The goal is a band gap of 1.093 eV for Sr2Pb2SO3 (Fmm2), within 0.020 eV. We look for the biaxial strain in the (001) plane that gives it. The runs use HSE06@PBE in GPAW 26.7.0. The geometries were fixed in advance. They had been relaxed with rev-vdW-DF2. Nothing between the listed points is computed. The available settings are -1.6, -0.8, 0, +0.8 and +1.6 %.

Start with 0 %. The value comes out at 1.278 eV. Too high. With only one point, the direction is unclear. A second run at +0.8 % gives 1.174 eV. The last two runs define a straight line. That line reaches the target around +1.42 %. So we go to +1.6 %, which gives 1.089 eV. That result falls inside the tolerance. The search ends here, with three runs in total.